# Thickness of a film with (11-20) faces needed for a given density of states near the Fermi level in FeNi (WC type)

For FeNi (WC type), the thickness of a film with (11-20) faces is sought at which the density of states near the Fermi level comes to 1.053 states/eV per atom (within 0.005 states/eV per atom). The runs use PBEsol in VASP 6.6.1. Runs are possible only at the following settings: 3.7, 4.9, 6.2 and 7.4 Å.

Starting at 3.7 Å, the result is 1.290 states/eV per atom.

With the first run at the edge of the range already too high, the remaining candidates all lie on one side. The next is 4.9 Å, with 1.065 states/eV per atom.

The step helped but did not reach the target. A run further on, at 6.2 Å, yields 1.052 states/eV per atom.

This lies within the tolerance of the target, so no further run is needed. Total: three runs.